Which of 11 films that contain aluminium has an ionisation energy of 6.8 eV within 0.1 eV? To answer this, candidates were calculated one after another using PBEsol as implemented in Quantum ESPRESSO.

Earlier calculations provide the mean nearest-neighbour distance for every candidate. These values are collected in the following table.

| candidate | crystal structure | film | mean nearest-neighbour distance (Å) |
|---|---|---|---|
| Al2Ga2GeO8(001) | C2/m | 7.6 Å | 1.820 |
| Sc3Al2N5(001) | Immm | 15.2 Å | 2.070 |
| Al3Ga2P4N(010) | Cm | 5.6 Å | 2.150 |
| Al2In3P5(100) | I-4m2 | 4.0 Å | 2.392 |
| AlGa4As5(11-20) | R3m | 6.0 Å | 2.443 |
| Al5Ga2N7(110) | – | 11 Å, Ga at the surface | 1.871 |
| AlInO3(11-20) | R3c | 7.7 Å | 1.905 |
| ScAlN2(11-20) | P3m1 | 5.0 Å | 1.890 |
| LiAlO2(11-20) | R-3m | 7.0 Å | 1.869 |
| Sc3AlN4(11-20) | R-3m | 7.8 Å | 2.067 |
| AlGa4Sb5(11-20) | R3m | 8.7 Å | 2.641 |

Among films that contain aluminium, a larger mean nearest-neighbour distance has in earlier results mostly gone with a lower ionisation energy. The selection of candidates was guided accordingly.

The first calculation, for Sc3AlN4(11-20), yields an ionisation energy of 3.4 eV.

As the result falls short of the target, we turned to Al2Ga2GeO8(001), whose mean nearest-neighbour distance is smaller (1.820 Å). The calculated value is 6.8 eV.

This crystal meets the requirement, and no further candidates were examined.